To find a crystal with a substitution energy of 2.09 eV, within 0.20 eV, among 12 sulfur-doped crystals, we calculate the substitution energy of the candidates one by one, with MACE-MPA-0 in MACE 0.3.16. From earlier calculations we already know the change in volume per atom of every candidate. They are collected here.

| candidate | crystal structure | defect | change in volume (%) |
|---|---|---|---|
| Sc5PN4 | R-3m | S-doped, cell of 40 atoms | 2.4 |
| W2MoN3 | P-6m2 | S-doped, cell of 24 atoms | 3.4 |
| Ga4AsP3 | R3m | S-doped, cell of 32 atoms | 0.1 |
| Ca3SiO | Imma | S-doped, cell of 30 atoms | 4.4 |
| Ti3InN4 | Pm-3m | S-doped, cell of 32 atoms | 3.0 |
| Zn3Ga2Se6 | R3 | S-doped, cell of 33 atoms | −1.0 |
| Ca2InN | Cmcm | S-doped, cell of 32 atoms | 3.0 |
| GaAs | wurtzite | S-doped, cell of 48 atoms | −0.5 |
| NbGaO4 | C2/m | S-doped, cell of 36 atoms | 2.7 |
| Ta4N5 | I4/m | S-doped, cell of 36 atoms | 1.7 |
| Ca2SiO4 | I4/mmm | S-doped, cell of 35 atoms | 6.7 |
| Hf4CN3 | Pm-3m | S-doped, cell of 32 atoms | 2.5 |

Earlier results for sulfur-doped crystals show that those with a larger change in volume per atom mostly have a higher substitution energy, and this guides the choice. The first candidate is S-doped Ca2InN, and its substitution energy comes out as −1.95 eV. We are below the target, so we move to a larger change in volume per atom and take S-doped Ca2SiO4 (6.7 %). The result is 6.44 eV. From a linear estimate based on the last two results, the target lies at a change in volume per atom of about 4.8 %. The nearest remaining candidate, S-doped Ca3SiO with 4.4 %, gives 3.69 eV. That is too high, so we turn to a crystal with a smaller change in volume per atom: S-doped W2MoN3, whose change in volume per atom is 3.4 %. It gives 2.10 eV. That matches the target of 2.09 eV, so this crystal is the one sought.